In this section, the share of O replaced by S was sought at which the volume per atom of BaTiO3 (cubic perovskite) reached 20.8 Å³ to within 0.5 Å³. The runs were made with r2SCAN in VASP 6.6.1. No settings other than 0, 33.3, 66.7, 83.3 and 100 % could be used for the runs.

The search began at 66.7 %, where the value came out at 19.3 Å³.

As the result lay below the target and the direction was not yet known, a second run was made at 100 %. This gave 22.4 Å³.

By a linear estimate through the last two points, the target lay at about 83 %. At 83.3 %, the nearest setting that could be used, the result was 20.7 Å³.

With this value inside the tolerance, the search was complete after three runs.

The complete record of runs, in the order in which they were made, is given in the following table.

| share replaced (%) | volume per atom (Å³) |
|---|---|
| 66.7 | 19.3 |
| 100 | 22.4 |
| 83.3 | 20.7 |